Among 12 crystals that contain oxygen, we want the one that reaches a density of 5.9 g/cm³, within 0.1 g/cm³. We compute the density with r2SCAN0 in VASP 6.6.1, one crystal after another. The table gives the mean atomic mass of each candidate, which we know from the start:

```json
[
  {"candidate": "Mg2Al3GaO8", "structure": "R-3m", "mean atomic mass (u)": 23},
  {"candidate": "MgO", "structure": "rock salt", "mean atomic mass (u)": 20},
  {"candidate": "BeO", "structure": "rock salt", "mean atomic mass (u)": 13},
  {"candidate": "Ba2ZrSnO6", "structure": "Fm-3m", "mean atomic mass (u)": 58},
  {"candidate": "Cu2O", "structure": "Pn-3m", "mean atomic mass (u)": 48},
  {"candidate": "Mg2GaIn3O8", "structure": "R-3m", "mean atomic mass (u)": 42},
  {"candidate": "BaO", "structure": "rock salt", "mean atomic mass (u)": 77},
  {"candidate": "SrSiO3", "structure": "cubic perovskite", "mean atomic mass (u)": 33},
  {"candidate": "La2O3", "structure": "P-3m1", "mean atomic mass (u)": 65},
  {"candidate": "BaZrO3", "structure": "cubic perovskite", "mean atomic mass (u)": 55},
  {"candidate": "BeO", "structure": "zinc blende", "mean atomic mass (u)": 13},
  {"candidate": "BaSnO3", "structure": "cubic perovskite", "mean atomic mass (u)": 61}
]
```

For crystals that contain oxygen, earlier results tell us something useful: when the mean atomic mass is higher, the density is mostly higher too. So we let the mean atomic mass steer the search.

1. We start with BeO (rock salt), and its density comes out at 3.6 g/cm³.
2. Since we're below the target, we try Cu2O, with its higher mean atomic mass of 48 u. It gives 6.1 g/cm³.
3. A straight line through the last two results aims at a mean atomic mass near 45 u. So we run Mg2GaIn3O8, whose mean atomic mass of 42 u is the closest left, and get 5.9 g/cm³.

That is the one we want, so we stop the search after three runs.